## Finding the strain along [010] under uniaxial stress that gives NiRuWMo (Pmm2) a target volume per atom

For NiRuWMo (Pmm2), find the strain along [010] under uniaxial stress that gives a volume per atom of 14.11 Å³, within 0.01 Å³. Method PET-OMat-S, program UPET 0.3.1. The settings are limited to -1.6, -0.8, 0, +0.8 and +1.6 %.

Run 1, at +0.8 %, gives 14.19 Å³.
Value too high. Because stretching a crystal usually gives it more volume, the search moves to -0.8 %. Result: 14.11 Å³.
That meets the target of 14.11 Å³ within tolerance after two runs. Search complete.